Target elastic constant C44: a search over crystals that contain selenium

This section looks for an elastic constant C44 of 12.86 GPa among 14 crystals that contain selenium, with a tolerance of 1.00 GPa. Calculations use SevenNet-l3i5 in SevenNet and are done one by one.

The following table gives the volume per atom of every candidate. The values come from earlier calculations.

| candidate | volume per atom (Å³) |
|---|---|
| GaIn2Te2Se (P3m1) | 28.0 |
| InCuSe2 (R-3m) | 20.7 |
| Mg3Te2Se (P6_3mc) | 31.8 |
| Cd5HgSe3S3 (P3m1) | 28.2 |
| MgZn2Se3 (I-4m2) | 24.8 |
| ZnPbTeSe (P3m1) | 33.2 |
| Mg3ZnSe4 (P4/mmm) | 20.6 |
| Sn2Te3Se (R-3m) | 33.8 |
| Sc3AgAs2Se2 (P-4m2) | 28.7 |
| Cd4Te2SeS (P4/mmm) | 25.7 |
| Ga5CuSe8 (F-43m) | 22.4 |
| Al2GaInSe6 (R3) | 22.9 |
| MgZn4Te2Se3 (R3m) | 26.8 |
| Al4SeCN2 (I-42m) | 13.2 |

The choice is guided by earlier results for crystals that contain selenium. In these, the elastic constant C44 is mostly lower where the volume per atom is larger.

1. The search begins with Sn2Te3Se. The calculated elastic constant C44 is 5.95 GPa.
2. This is too low. A crystal with a smaller volume per atom is next: ZnPbTeSe, with 33.2 Å³. It gives 0.00 GPa.
3. The result for ZnPbTeSe moved away from the target, against the rule of thumb. The volume per atom is not all that counts. The search continues. To bring the value up, a crystal with a smaller volume per atom is chosen. This is Sc3AgAs2Se2 (28.7 Å³), which gives 10.02 GPa.
4. Linear estimate: a volume per atom of about 27.4 Å³. Nearest candidate left: MgZn4Te2Se3, with 26.8 Å³. Result: 17.07 GPa.
5. A straight line through the last two results puts the target at a volume per atom of about 27.9 Å³. Of those left, GaIn2Te2Se is nearest, with 28.0 Å³. It gives 23.45 GPa.
6. This goes against the rule of thumb: GaIn2Te2Se moved the value away from the target. So the volume per atom alone does not decide it. We continue. To bring the value down, a crystal with a larger volume per atom is chosen. This is Cd5HgSe3S3 (28.2 Å³), which gives 12.51 GPa.

This crystal is the one that was looked for.